Locating the biaxial strain in the (0001) plane at which LiO (P6_3/mmc) attains a required band gap

This section describes a search for the biaxial strain in the (0001) plane at which the calculated band gap of LiO (P6_3/mmc) equals 2.06 eV within 0.01 eV. All runs used LDA as implemented in Quantum ESPRESSO 7.5. Prior to these calculations, the geometries were optimised with PBEsol. Runs are available at -1.5, -0.75, 0, +0.75 and +1.5 % and at no other settings.

Starting at 0 %, we obtain 2.12 eV.

The value exceeds the target. To establish the direction of change, we ran a second calculation at -0.75 %, which yields 2.09 eV.

A straight line through the last two runs reaches the target at about -1.50 %. The nearest available setting is -1.5 %, which gives 2.06 eV.

This meets the target within the tolerance, and the search is therefore complete.